Shear strain between [001] and [100] as a means of setting the minimum direct gap of Sr2TaBiO6 (Amm2)

For Sr2TaBiO6 (Amm2), the question is which shear strain between [001] and [100] brings the minimum direct gap to 1.577 eV, within 0.006 eV. This is answered by calculations with PBEsol in GPAW. Runs are limited to 0, +1.5, +3 and +4.5 %, and no intermediate settings are available.

The first run, at +4.5 %, gives 1.711 eV. A value that is too high at the outermost setting leaves only one direction for the search. The next run therefore used +3 %, and the value obtained was 1.633 eV.

From the last two runs, a linear estimate puts the target at roughly +1.9 %. The run at +1.5 %, the nearest available setting, gives 1.581 eV. This lies within the tolerance, and the search is complete after three runs in total.